A search of films with (111) faces by surface energy

The goal is to find which of 14 films with (111) faces has a surface energy of 1.31 J/m², within 0.08 J/m². The surface energy is calculated with PBEsol in VASP 6.6.1, one candidate at a time. Earlier calculations provide the mean nearest-neighbour distance of all candidates. These values are listed below.

| candidate | crystal structure | film | mean nearest-neighbour distance (Å) |
|---|---|---|---|
| Ni2Si(111) | antifluorite | 6.1 Å | 2.2320 |
| InPt3(111) | Cu3Au type | 9.2 Å | 2.7744 |
| Ru(111) | fcc | 6.5 Å | 2.5999 |
| TiPt3(111) | Cu3Au type | 6.8 Å | 2.6919 |
| Mg3Bi(111) | Cu3Au type | 7.9 Å | 3.1769 |
| Cs2TeI6(111) | Fm-3m | 13.4 Å | 3.1650 |
| FeNi3(111) | Cu3Au type | 8.1 Å | 2.4134 |
| Te(111) | Pm-3m | 3.6 Å | 2.8166 |
| Fe(111) | fcc | 3.9 Å | 2.2916 |
| NiSi2(111) | fluorite | 6.2 Å | 2.3049 |
| CdPt3(111) | Cu3Au type | 4.6 Å | 2.7388 |
| LiZn(111) | Fd-3m | 7.0 Å | 2.5407 |
| Al2Cu(111) | antifluorite | 6.6 Å | 2.4450 |
| NiAu3(111) | Cu3Au type | 9.1 Å | 2.7212 |

Among films with (111) faces, a larger mean nearest-neighbour distance mostly goes with a lower surface energy. This is known from earlier results. It helps us choose the next candidate.

The first crystal to be calculated is Ni2Si(111). It gives 1.57 J/m². The last result is above the target. So I looked for a larger mean nearest-neighbour distance. NiSi2(111) has a mean nearest-neighbour distance of 2.3049 Å and gives 1.26 J/m². The result lies within the tolerance. This crystal is the answer, found after two runs.